I looked for a crystal among 14 point defects in crystals that contain titanium with a defect formation energy of 1.244 eV, give or take 0.200 eV. Each candidate was calculated in turn with PET-OMat-S in UPET.

For each candidate, the maximum shift of a host atom from earlier calculations is as follows.

| candidate | crystal structure | defect | max. shift of a host atom (Å) |
|---|---|---|---|
| Ti3WC4 | R-3m | W-on-Ti antisite (site 2 of 2), cell of 32 atoms | 0.0 |
| TiIrSi | Pnma | Ir vacancy, cell of 23 atoms | 0.2 |
| MgTiB2O6 | R-3 | Mg-on-Ti antisite, cell of 40 atoms | 0.1 |
| ZrTi4N5 | C2/m | Zr-on-Ti antisite (site 1 of 2), cell of 30 atoms | 0.1 |
| HfTi2CN2 | P-3m1 | C vacancy, cell of 23 atoms | 0.1 |
| HfTiSi2 | Pmc2_1 | Ti vacancy, cell of 31 atoms | 0.1 |
| Hf2TiCN2 | P3m1 | Hf-on-Ti antisite (next to 6 N), cell of 36 atoms | 0.0 |
| Hf2Ti2CN3 | R3m | Hf vacancy (next to 6 N), cell of 31 atoms | 0.1 |
| Zr2TiPtSi4 | Pm | Zr vacancy (14-fold site), cell of 31 atoms | 0.4 |
| TiIr2RuO8 | Pmmm | Ir vacancy (site 1 of 2), cell of 23 atoms | 0.2 |
| TiNiSn | half-Heusler | Ni interstitial, cell of 25 atoms | 0.0 |
| TiAl2Ag | P4/mmm | Ag vacancy, cell of 31 atoms | 0.1 |
| HfTiCN | R3m | Hf vacancy, cell of 27 atoms | 0.1 |
| Ti2Mo2CN | I-4m2 | Mo vacancy, cell of 29 atoms | 0.1 |

In earlier results for point defects in crystals that contain titanium, the defect formation energy is mostly higher when the maximum shift of a host atom is larger. This trend guides the choice. I started with the Ir vacancy in TiIrSi, which gives 2.897 eV. Above the target, so I went to a smaller maximum shift of a host atom. The Mg-on-Ti antisite in MgTiB2O6 (0.1 Å) gives 5.345 eV. The Mg-on-Ti antisite in MgTiB2O6 broke the rule of thumb, moving away from the target, so maximum shift of a host atom is only a rough guide. The search continued. To bring the value down I chose the W-on-Ti antisite in Ti3WC4, with a smaller maximum shift of a host atom (0.0 Å). It gives 1.314 eV. That is close enough to 1.244 eV, so the search ends with this crystal.